The task is to find the biaxial strain in the (001) plane for which the band gap of NbInO4 (Cmmm) equals 2.356 eV, allowing 0.010 eV. Runs are done with MS2 in GPAW 26.7.0. Geometries: taken from a prior relaxation with PBEsol. The available settings are -1, 0, +1 and +2 %. No runs are possible between or beyond them.

At 0 % the result is 2.425 eV. Result above target, direction not yet known. A further run at +1 % gives 2.355 eV. Inside the tolerance, so search finished. Total: two runs. By interpolation between the runs, the setting for exactly 2.356 eV is about +0.99 %.